For TiNbAlRu (F-43m), which pressure gives a Fermi velocity of 2.397 ×10⁵ m/s within 0.010 ×10⁵ m/s? Calculations with PBE in Quantum ESPRESSO 7.5 answer this. We can run at 0, 2.5, 5, 7.5 and 10 GPa and at no other setting.

We begin at 7.5 GPa and get 2.548 ×10⁵ m/s. Above target. We try 10 GPa to learn which way to move. It gives 2.592 ×10⁵ m/s. The last two points, joined by a straight line, hit the target near −1.1 GPa. Next run: 0 GPa. Result: 2.393 ×10⁵ m/s. This falls within the tolerance, and the search is done.